**Picking a crystal with a set formation energy from crystals that contain lead**

Which of these 12 crystals that contain lead has a formation energy of −0.764 eV/atom, give or take 0.100 eV/atom? One candidate at a time, PBE calculations in GPAW 26.7.0 answer that.

Already known for every crystal is the mean atomic mass, given in the table below.

```
candidate,structure,mean atomic mass (u)
Zr2HfSnPb4O12,I4mm,75
Mg2Pb2TeSe3,P3m1,103
ZrTiPb2O6,I4mm,65
Ru4SiPb3,R3,132
TiSnPb2O6,I4mm,68
AgAuPb2,Heusler,180
Ba2SnPbO6,P4/mmm,70
SnPbBi2O6,R-3,84
MgPb,C2/m,116
HfTiPb2O6,P4/mmm,74
TiNbPb2O6,P4/mmm,65
Si2Ge3Pb,I-4m2,80
```

Earlier results for crystals that contain lead show that those with a higher mean atomic mass mostly have a higher formation energy, which helps guide the choice. I began with TiNbPb2O6 and got a formation energy of −2.145 eV/atom. With the last result too low, Mg2Pb2TeSe3 follows (mean atomic mass 103 u, which is higher), and it gives −0.727 eV/atom. Close enough: this is the crystal that was wanted.